Calculations with MACE-MPA-0+D3(BJ) in MACE were used to determine the share of Se replaced by Te for which Sb4Se3S3 (P2_1/m) reaches a lattice parameter b of 4.0225 Å, within 0.0060 Å. The available runs are restricted to 0, 16.7, 66.7, 83.3 and 100 %, and intermediate settings were not computed.

We started at 0 %, which gives 3.9241 Å. With the first run at an extreme setting giving too low a value, there was only one way to go, and 16.7 % was run next, giving 3.9423 Å. The last two runs, joined by a straight line, suggest roughly 90 %, and the nearest setting we could use, 83.3 %, yields 4.0208 Å. This meets the target: at 83.3 % the value is 4.0208 Å, after three runs in total.